# How I picked one of the crystals of two elements for its density

I searched 15 crystals of two elements for a density of 3.16 g/cm³, with a tolerance of 0.20 g/cm³, calculating one candidate at a time with RPBE in GPAW. The mean atomic mass is already known for every candidate, as listed below.

| candidate | mean atomic mass (u) |
|---|---|
| PdTe2 (CdI2 type) | 121 |
| SnSe (rock salt) | 99 |
| NbC (rock salt) | 52 |
| ZnSe (zinc blende) | 72 |
| CoO (WC type) | 37 |
| HfN (rock salt) | 96 |
| SiC (P6_3mc) | 20 |
| NaBi (P4/mmm) | 116 |
| TiNi (CsCl type) | 53 |
| CdO (rock salt) | 64 |
| HgS (rock salt) | 116 |
| LiHg (CsCl type) | 104 |
| SiC (wurtzite) | 20 |
| SiO2 (P6_422) | 20 |
| SnTe (rock salt) | 123 |

Earlier results for crystals of two elements suggest that the density is mostly higher when the mean atomic mass is higher. That guided my choice. I started with TiNi, which gives 6.31 g/cm³. With the value too high, the next candidate is SiC (P6_3mc), with a lower mean atomic mass (20 u). It yields 3.10 g/cm³. That matches 3.16 g/cm³, so this is the crystal I was after, found in two runs.